The target was a mean nearest-neighbour distance of 2.241 Å for Re3B (Cmcm), with a tolerance of 0.001 Å, and the setting to find was the biaxial strain in the (001) plane. All runs used PET-OMat-S in UPET. Runs were possible at -1.5, -1, -0.5 and 0 % and at no other settings.

The starting point was 0 %, and the run there gave 2.249 Å.

Since stretching a crystal usually moves its atoms apart and the current value was too high, the next run went to -0.5 %. That run gave 2.241 Å.

The result was within the tolerance, which ended the search after two runs.